**Searching zinc-doped crystals that contain boron for a target substitution energy**

Here the task is to find, among 13 zinc-doped crystals that contain boron, a crystal with a substitution energy of 3.56 eV, within 0.20 eV. The substitution energy is calculated in the unnamed code with PBEsol, candidate by candidate. For each candidate the distance to the site's neighbours is already known from earlier work of this kind and appears in the table that follows.

| candidate | crystal structure | defect | mean distance to neighbours (Å) |
|---|---|---|---|
| RbBF4 | Cmcm | Zn-doped, cell of 36 atoms | 1.811 |
| GaBO3 | R-3c | Zn-doped, cell of 40 atoms | 1.779 |
| InB2N3 | P3m1 | Zn-doped, cell of 48 atoms | 1.961 |
| Co2B | I4/mcm | Zn-doped, cell of 24 atoms | 2.471 |
| SiB3 | Imma | Zn-doped, cell of 64 atoms | 2.071 |
| AlBN2 | Pmc2_1 | Zn-doped, cell of 64 atoms | 1.960 |
| AgBC4N4 | P-43m | Zn-doped, cell of 40 atoms | 1.972 |
| MoB4 | Immm | Zn-doped, cell of 25 atoms | 2.099 |
| BaInBO3F2 | P-62c | Zn-doped, cell of 48 atoms | 1.815 |
| MgB2 | P6/mmm | Zn-doped, cell of 72 atoms | 2.479 |
| MnB2 | P6/mmm | Zn-doped, cell of 24 atoms | 2.285 |
| FeCoB | Fmmm | Zn-doped, cell of 36 atoms | 2.483 |
| AlCu2BS4 | I-4 | Zn-doped, cell of 32 atoms | 2.288 |

Among zinc-doped crystals that contain boron, a larger distance to the site's neighbours has mostly gone together with a lower substitution energy in earlier results, and the choice of candidates follows this trend.

The first candidate is Zn-doped FeCoB, whose substitution energy comes out as 1.02 eV.

The value falls short of the target, so the search moves to a smaller distance to the site's neighbours, taking Zn-doped MnB2 (2.285 Å). Its result is 3.18 eV.

To raise the value, a crystal with a smaller distance to the site's neighbours is needed. Zn-doped MoB4, with 2.099 Å, gives 2.12 eV.

The value for Zn-doped MoB4 departs from the target, which the rule of thumb did not predict. The distance to the site's neighbours is thus not all that counts, and the search proceeds. To raise the value, a crystal with a smaller distance to the site's neighbours is needed. Zn-doped AlBN2, with 1.960 Å, gives 3.55 eV.

This crystal is therefore the one sought, and the search ends.